**Matching a target band gap within a set of crystals of space group Imm2**

Which of 15 crystals of space group Imm2 has a band gap of 2.7 eV, within 0.2 eV? We calculate the band gap with HSE06 in the unnamed code, one candidate at a time. The atomic positions and cells were first relaxed with r2SCAN.

The mean atomic mass is already known for each candidate. The table lists it.

| candidate | mean atomic mass (u) |
|---|---|
| Mg5TeSe3S | 51.81 |
| Cu2GeTe3 | 97.09 |
| MgSiO3 | 20.08 |
| Hg5TeSe3S | 139.95 |
| AlGa2AsP2 | 50.55 |
| Al2Ga2InP5 | 46.31 |
| ZrNb2CN2 | 52.84 |
| Cd3TeSeS | 95.98 |
| PdRh7Mo | 102.53 |
| TiTa2CrO8 | 49.15 |
| CuSi2P3 | 35.44 |
| Zn2CdS3 | 56.56 |
| ZnHg2TeS2 | 109.71 |
| ZnSiO3 | 28.29 |
| In3SbAsP | 95.35 |

Earlier results for crystals of space group Imm2 show that a higher mean atomic mass mostly goes with a smaller band gap. This guides the choice.

First candidate: In3SbAsP. Result: 0.4 eV.

Too low. We move to a lower mean atomic mass and pick Mg5TeSe3S, whose mean atomic mass is 51.81 u. This gives 2.7 eV.

The result is within the tolerance of the target. We have found the crystal.